We seek a crystal with a volume per atom of 13.401 Å³, within 0.700 Å³, among 15 crystals of two elements. Each candidate is calculated in turn with PET-OMat-S, using UPET. For each candidate the mean atomic mass is known in advance, as listed below.

```
candidate           mean atomic mass (u)
NbC (P3m1)                         52.46
SiGe15 (P3m1)                      69.85
ZrCl2 (fluorite)                   54.04
AlCo (NiAs type)                   42.96
Zn3As2 (Ia-3)                      69.20
TiBi (NiAs type)                  128.42
TeSe3 (R-3c)                       91.13
Fe4Ni3 (C2/m)                      57.07
Ir7W (Fm-3m)                      191.17
Ni3Si (Fm-3m)                      51.04
Ga2O3 (P-4m2)                      37.49
MnTe (zinc blende)                 91.27
WB2 (P6/mmm)                       68.49
CrN (NiAs type)                    33.00
ZrSe2 (P4_2/nmc)                   83.06
```

The choice among candidates rests on a trend seen earlier for crystals of two elements. There, a larger volume per atom mostly accompanies a higher mean atomic mass.

TeSe3 is calculated first. The result is 25.207 Å³.

The result is above the target. Moving to a lower mean atomic mass leads to CrN, whose mean atomic mass is 33.00 u. The calculation gives 8.217 Å³.

Fitting a straight line through the last two results points to a mean atomic mass of about 50.74 u. Ni3Si is the closest candidate left, at 51.04 u, and gives 10.764 Å³.

Drawing a straight line through the two latest results gives a mean atomic mass of roughly 69.72 u. Among those left, SiGe15 lies nearest, at 69.85 u. It yields 23.672 Å³.

The last two results define a straight line that meets the target at a mean atomic mass near 54.88 u. The candidate ZrCl2, with 54.04 u, comes closest. The calculation gives 22.061 Å³.

The target lies below this value. The next crystal should have a lower mean atomic mass, and NbC, at 52.46 u, is chosen. Its result is 14.402 Å³.

The search ends without a match. The results so far and the rule that guided the search put the mean atomic mass of the wanted crystal between 51.04 u and 52.46 u. None of the untried candidates falls in that range. The closest result was that of NbC, at 14.402 Å³.